### Matching a desired formation energy within crystals of space group Cm

This study searches 13 crystals of space group Cm for a formation energy of −1.068 eV/atom within 0.090 eV/atom. Each candidate is evaluated in turn with MACE-MPA-0 as implemented in MACE 0.3.16. Earlier calculations provide the volume per atom for every candidate, as summarised in the following table.

```
candidate    volume per atom (Å³)
In5As4P                    29.017
La2LuYO6                   14.879
Si5Sn2Pb                   26.132
Al3Ga4As7                  23.531
TaNbP2                     15.474
Al2InSb2As                 29.339
Ge3TeSeS                   25.141
Zr2Nb3C2N3                 11.731
Al4Ru3                     14.628
GePb3C2                    22.673
Cu6SeS5                    17.599
Mg5HgTeSe4S                28.313
Y3AlSi6N8O6                11.705
```

For crystals of space group Cm, earlier data suggest that the formation energy is mostly higher where the volume per atom is larger, which is used to direct the search. The first candidate, Al4Ru3, gives a formation energy of −0.440 eV/atom. As this exceeds the target, a crystal with a smaller volume per atom is chosen next: Y3AlSi6N8O6, with 11.705 Å³, which gives −2.021 eV/atom. Since the result lies below the target, the next candidate should have a larger volume per atom. The choice is Zr2Nb3C2N3 (11.731 Å³), giving −1.047 eV/atom. The target is reproduced within the tolerance, and this crystal is accordingly selected.